For W (bcc) we are looking for the biaxial strain in the (110) plane that gives a mean nearest-neighbour distance of 2.680 Å, with a tolerance of 0.002 Å. The calculations use EAM in LAMMPS. Keep in mind that runs are possible only at -1.5, -1, -0.5 and 0 %, and at no other setting.

The first run is at 0 %, and it gives 2.719 Å. The value so far is too high. We know that stretching a crystal usually moves its atoms apart, so the next setting should be on the side this points to. That is -0.5 %, and it gives 2.706 Å. From the last two runs, a linear estimate says about -1.50 %. We go to -1.5 %, as close as we can get, and the result is 2.679 Å. Close enough, so no further runs are needed.